For InSe (Pnnm), the thickness of a film with (010) faces is sought at which the work function equals 4.41 eV to within 0.02 eV. The work function is calculated with r2SCAN using the unnamed code. Prior to these calculations, all structures had been relaxed using PBEsol. It should be recorded that runs were possible at 5.5, 11.1, 16.6 and 22.1 Å and at no other settings.

Starting at 16.6 Å, the calculation yielded 4.32 eV. As the value is too low and the direction is not yet known, a second point was calculated at 22.1 Å. The result was 4.31 eV.

Since the previous step led away from the target, 11.1 Å was tried on the other side. The result was 4.41 eV. This result falls within the accepted tolerance around the target of 4.41 eV. No further setting was tested.